Target change in volume per atom among sulfur-doped crystals

This record asks which of 10 sulfur-doped crystals has a change in volume per atom of -0.5 %, to within 0.1 %. The change in volume per atom is calculated for one candidate at a time with PBE in the unnamed code.

The table below lists the distance to the site's neighbours of each candidate, taken from earlier calculations.

```
candidate     crystal structure                     defect  mean distance to neighbours (Å)
BaSrCa2N2Cl2                R3m  S-doped, cell of 32 atoms                           2.9453
Ti3NbAl2C2                 P3m1  S-doped, cell of 32 atoms                           2.2970
Al7As5P2                    R3m  S-doped, cell of 42 atoms                           2.4585
Zr4HfTiN6                    Cm  S-doped, cell of 36 atoms                           2.4496
Zr5C2N3                    R-3m  S-doped, cell of 40 atoms                           2.4814
Mn2P                      P-62m  S-doped, cell of 27 atoms                           2.4354
AgHF2                      R-3m  S-doped, cell of 32 atoms                           1.7459
SrHBr                    P4/nmm  S-doped, cell of 48 atoms                           3.0835
Al2Ga3InN6                   Cm  S-doped, cell of 36 atoms                           2.2840
Cs2PtCl6                  Fm-3m  S-doped, cell of 36 atoms                           2.2821
```

For sulfur-doped crystals, earlier results link a larger distance to the site's neighbours to a smaller change in volume per atom in most cases, so candidates were chosen with this in mind.

The search begins with S-doped AgHF2, whose change in volume per atom comes out at 2.5 %. With the result too high, the next choice is S-doped Zr4HfTiN6, which has a larger distance to the site's neighbours (2.4496 Å). The calculation gives 2.9 %. The rule of thumb fails for S-doped Zr4HfTiN6: its result is further from the target than before. Distance to the site's neighbours therefore cannot be the only factor, and the search continues. With the result too high, the next choice is S-doped SrHBr, which has a larger distance to the site's neighbours (3.0835 Å). The calculation gives -0.4 %. This crystal is therefore the one sought, and the search ends here.